# On the shear strain between [110] and [001] required for a chosen band gap in ZnS (zinc blende)

We determine the shear strain between [110] and [001] at which the band gap of ZnS (zinc blende) reaches 1.963 eV to within 0.010 eV, using PBEsol calculations in FLEUR MaX-R8.1. Runs are available exclusively at 0, +1.5, +3 and +4.5 %, and no intermediate settings were examined.

The search begins at 0 %, where the value is 2.085 eV. With the extreme setting yielding an excessive value in the first run, the remaining candidates all lie on a single side. The subsequent calculation at +3 % returns 1.992 eV.

From a linear estimate through the last two points, the target should lie at roughly +3.9 %. At +4.5 %, the closest available setting, we obtain 1.937 eV. No admissible setting is found: +3 % and +4.5 % are neighbouring settings whose results bracket 1.963 eV, but neither lies within the tolerance. The nearest result, 1.937 eV, is obtained with +4.5 %, and a straight line between the two results reaches the target at about +3.8 %.